Target: a volume per atom of 28.734 Å³ ± 0.070 Å³ for HgSe (zinc blende). Setting varied: biaxial strain in the (111) plane. Method: Stillinger-Weber, run in LAMMPS 22 Jul 2025. The accessible settings are limited to -2.4, -1.2, 0, +1.2 and +2.4 %.

Starting at 0 %, the result is 28.150 Å³. The result so far is too low. As stretching a crystal usually gives it more volume, the search moves to +2.4 %, which yields 28.890 Å³. The runs at 0 % and +2.4 % bracket the target. A run at +1.2 %, between them, gives 28.523 Å³. The search ends without a match. Between +1.2 % and +2.4 % the result passes through 28.734 Å³, but neither run falls within the tolerance. +2.4 % comes closest with 28.890 Å³, and a straight line between the two results suggests about +1.9 %.

All runs described above, in the order they were made:

```
strain (%)  volume per atom (Å³)
0                         28.150
2.4                       28.890
1.2                       28.523
```